### Identification of a crystal with a prescribed formation energy among crystals that contain indium

Calculations with PBEsol in the unnamed code are performed on one candidate at a time to find which of 11 crystals that contain indium has a formation energy of -2.130 eV/atom, within 0.100 eV/atom. The following table lists the candidates together with their volume per atom, taken from earlier calculations.

```json
[
  {"candidate": "TaInO4", "structure": "P2/c", "volume per atom (Å³)": 12.1},
  {"candidate": "Al2GaInO6", "structure": "P-6m2", "volume per atom (Å³)": 10.9},
  {"candidate": "InSbTe4", "structure": "Cmmm", "volume per atom (Å³)": 34.8},
  {"candidate": "InTlS2", "structure": "I4/mcm", "volume per atom (Å³)": 24.8},
  {"candidate": "Ti3InN2", "structure": "P6_3/mmc", "volume per atom (Å³)": 12.4},
  {"candidate": "Eu3In2O5F2", "structure": "I4/mmm", "volume per atom (Å³)": 15.4},
  {"candidate": "Sc4InBAs6", "structure": "P3m1", "volume per atom (Å³)": 23.6},
  {"candidate": "InCuAgPd", "structure": "F-43m", "volume per atom (Å³)": 15.7},
  {"candidate": "In2Ir", "structure": "P4/mmm", "volume per atom (Å³)": 20.0},
  {"candidate": "In5P3N2", "structure": "R3m", "volume per atom (Å³)": 21.2},
  {"candidate": "La2TiInO6", "structure": "P4/mmm", "volume per atom (Å³)": 13.0}
]
```

In earlier results for crystals that contain indium, crystals with a larger volume per atom were mostly found to have a higher formation energy, and this was taken into account in choosing the next candidate.

The first candidate is In5P3N2, for which a formation energy of 0.044 eV/atom is obtained. The result lies above the target. Accordingly, Al2GaInO6, whose volume per atom of 10.9 Å³ is smaller, is calculated next and gives -2.075 eV/atom. This crystal meets the target within the tolerance and is thus the one being looked for.